## A worked example: biaxial strain in the (110) plane and the in-plane stress of TaCo3 (Cu3Au type)

For TaCo3 (Cu3Au type), we look for the biaxial strain in the (110) plane that gives an in-plane stress of −8.8 GPa (within 0.8 GPa). Calculations with optB88-vdW in SIESTA 5.4.2 will tell us. We can only run the calculation at a fixed set of settings. These are -1.5, -0.75, +0.75 and +1.5 %.

Our starting point is +1.5 %. There the value is 7.0 GPa. So far the value is too high. Since more stretching needs more tensile stress, the search moves to −0.75 %. That run gives −3.6 GPa. A linear estimate gives about −1.85 %. We pick −1.5 %, the closest available setting. The run gives −8.4 GPa. This is within the tolerance, and the search ends. In total we made three runs.